The question is at which pressure the density of CsLiZnF4 (P4/mmm) reaches 4.55 g/cm³, within 0.03 g/cm³. I answer it with PBE+D3 calculations in SIESTA. The available runs cover 0, 2, 4, 6 and 8 GPa, with nothing in between.

The first result, at 0 GPa, is 4.06 g/cm³.

At this point the result is too low, and pressure raises the density. That points to 4 GPa, and the run there gives 4.41 g/cm³.

A straight line through the last two results points to about 5.6 GPa. I run 6 GPa, the closest setting available, and it gives 4.55 g/cm³.

This lies within the tolerance, so I stop the search.